Screening of crystals of space group I4/mmm for a specified maximum zone-centre phonon frequency without LO shift

Which of the 10 crystals of space group I4/mmm has a maximum zone-centre phonon frequency without LO shift of 565 cm⁻¹, within 20 cm⁻¹? To answer this, candidates were calculated one after another with MACE-MPA-0 in MACE.

The volume per atom of each candidate, as obtained in earlier calculations, appears in the table below.

```
candidate   volume per atom (Å³)
AlAu2                       16.9
La2CoO4                     13.8
Zr3NbO8                     11.2
Cd4Bi2O                     24.1
Co2Ni3Si10                  13.2
Ti2VC3                       9.8
Co4Pd                       11.9
Cs5Sr2As3                   42.3
ScGa4Mo2                    16.4
Ti3Nb2N5                    10.1
```

In previous work on crystals of space group I4/mmm, crystals with a larger volume per atom were found for the most part to have a lower maximum zone-centre phonon frequency without LO shift. This observation informed the order in which candidates were examined. Cs5Sr2As3 was calculated first, with a maximum zone-centre phonon frequency without LO shift of 122 cm⁻¹. Since the value was too low, AlAu2 was calculated next, its volume per atom of 16.9 Å³ being smaller. The result was 173 cm⁻¹. With the result below the target, the search moved to Ti3Nb2N5, whose volume per atom is smaller at 10.1 Å³, and obtained 544 cm⁻¹. The result lies below the target. The next candidate, Ti2VC3, has a smaller volume per atom (9.8 Å³) and gave 640 cm⁻¹. On the basis of the results obtained so far and the rule that guided the search, the sought crystal should have a volume per atom between 9.8 Å³ and 10.1 Å³. None of the untried candidates falls within this range. The closest value found was that of Ti3Nb2N5, at 544 cm⁻¹.